I looked for the strain along [11-20] under uniaxial stress that gives WMoSe3S (P3m1) a minimum direct gap of 1.27 eV, allowing 0.01 eV either way. The calculations use PBE+D3(BJ) in GPAW 26.7.0. The available runs cover -1.6, -0.8, 0, +0.8 and +1.6 % and nothing in between.

The first run, at -0.8 %, gives 1.30 eV.

That is too high, and one run does not tell me which way to go, so I try -1.6 % next. It gives 1.34 eV.

From a straight line through the last two runs I expect the target near -0.20 %, so I go to 0 %, the closest available. The result is 1.26 eV.

This result meets the target within the tolerance, and three runs were enough.